Calculations with LDA, performed in SIESTA, were used to establish at which pressure the lattice parameter c of Ge2PbC (P3m1) came to 8.24 Å within a tolerance of 0.01 Å. The calculations were restricted to 0, 2, 4 and 6 GPa, and no other settings were available.

The search began at 0 GPa, where the result was 8.42 Å.

The current value was too high, and because pressure usually shortens the lattice parameters, the search turned to the side this implied. At 2 GPa the result was 8.34 Å.

A linear estimate put the target at approximately 4.5 GPa. The closest setting that could be used was 4 GPa, where the result was 8.27 Å.

Since the last step had not gone far enough, the next run was made beyond it, at 6 GPa, yielding 8.20 Å.

The search therefore found no suitable setting. Of the two neighbouring settings 4 GPa and 6 GPa, whose results lay on either side of the target of 8.24 Å, 4 GPa was closer, with 8.27 Å. Linear interpolation gave an estimate of about 4.9 GPa.